Here is how I searched the 12 crystals with the half-Heusler structure for one with a maximum atomic spin moment of 6.77 μB, to within 0.10 μB. Each maximum atomic spin moment was calculated separately with r2SCAN in VASP 6.6.1.

Earlier calculations give the mean nearest-neighbour distance for every candidate, and I have collected these in the following table.

```
candidate,mean nearest-neighbour distance (Å)
MnPtP,2.5293
VNiP,2.3490
MnPtSi,2.5234
VNiSb,2.5419
MnPtSb,2.6892
GdNiSb,2.7619
MnPtAs,2.5952
MnAgSi,2.6000
VNiAs,2.4195
AlCoNi,2.3660
CoNiSi,2.3136
TmNiP,2.5471
```

Earlier results for crystals with the half-Heusler structure show that those with a larger mean nearest-neighbour distance mostly have a larger maximum atomic spin moment, and I used this to guide the choice.

To begin with I took MnAgSi, which gave 4.16 μB. To bring the value up, the next candidate needed a larger mean nearest-neighbour distance, so I took GdNiSb (2.7619 Å), which gave 6.83 μB. This is therefore the crystal the search was meant to find, reached after two runs.